This search looks for the pressure that gives Sn (I4_1/amd) a lattice parameter c of 3.10 Å. The tolerance is 0.01 Å. Each run uses PBEsol in VASP. Only 0, 2, 4, 6 and 8 GPa can be used. Other settings are not available for runs.

First run: at 0 GPa, the value is 3.17 Å. The value so far is too high. It is known that pressure usually shortens the lattice parameters. The next setting is therefore 4 GPa. It gives 3.10 Å. This lies within the tolerance. The search took two runs.